# Search over biaxial strain in the (010) plane for a specified strain normal to the plane of MgGeN2 (P2_1/c)

For MgGeN2 (P2_1/c), the biaxial strain in the (010) plane is sought at which the strain normal to the plane equals 1.1 % to within 0.2 %. The strain normal to the plane is calculated with PBE using SIESTA 5.4.2. The accessible settings are limited to -2, -1, +1 and +2 %, and the answer is therefore confined to these values.

The initial run at +2 % returned −1.8 %. The present result is too low, and because a crystal that is stretched in a plane usually gets thinner across it, the appropriate side of the range is clear. The next run, at +1 %, returned −0.9 %. According to a linear estimate based on the last two runs, the target lies at about −1.2 %. The nearest possible setting is −1 %, and it gave 1.0 %. This result falls within the accepted tolerance around the target of 1.1 %. No further setting was tested.

For reference, all runs are collected in the following table in chronological order.

```
strain (%),normal strain (%)
2,-1.8
1,-0.9
-1,1.0
```